# Pressure as a control of the lattice parameter a in WSi2 (I4/mmm)

At which pressure does the lattice parameter a of WSi2 (I4/mmm) come to 3.179 Å, within 0.005 Å? We answer this with optB88-vdW calculations in SIESTA 5.4.2. Calculations are available only at 0, 5, 10, 15 and 20 GPa.

The first run, at 0 GPa, gives 3.255 Å. The value so far is too high. Since pressure usually shortens the lattice parameters, the next run used 5 GPa, which gave 3.228 Å. Drawing a straight line through the last two results gives about 14.1 GPa for the target. At 15 GPa, the nearest setting available, the result is 3.180 Å. The target of 3.179 Å is thus met within the tolerance, and the search stops here.